How to find the shear strain ε_xy that gives GaP (zinc blende) a wanted energy above the undeformed crystal

Using LDA in the unnamed plane-wave code, we calculate the energy above the undeformed crystal of GaP (zinc blende) at several settings of the shear strain ε_xy, looking for the one that gives 2.3 meV/atom within 0.3 meV/atom. Runs are available at +0.29, +0.57, +0.86, +1.14, +1.43, +1.71 and +2 % and at no other settings.

The first run, at +0.86 %, gives 1.3 meV/atom. Our current value is too low. Because the energy rises as the crystal is deformed further, the next run uses +1.14 %, and the result is 2.3 meV/atom. That is within the tolerance, and no further runs are needed.